Finding the pressure at which AlBiO3 (Pmm2) has a desired density

The aim was to find the pressure at which AlBiO3 (Pmm2) attained a density of 7.65 g/cm³ within 0.05 g/cm³. Calculations were performed with PBE in VASP 6.6.1. Only the settings 0, 3, 6 and 12 GPa were available for the calculations.

We started at 12 GPa and obtained 8.44 g/cm³.

It is known that pressure raises the density. As the current value was too high, 3 GPa was tried next and yielded 7.64 g/cm³.

The result was accordingly accepted as matching the target of 7.65 g/cm³, and the search was stopped.

Interpolating between the runs gave about 3.11 GPa as the setting for exactly 7.65 g/cm³.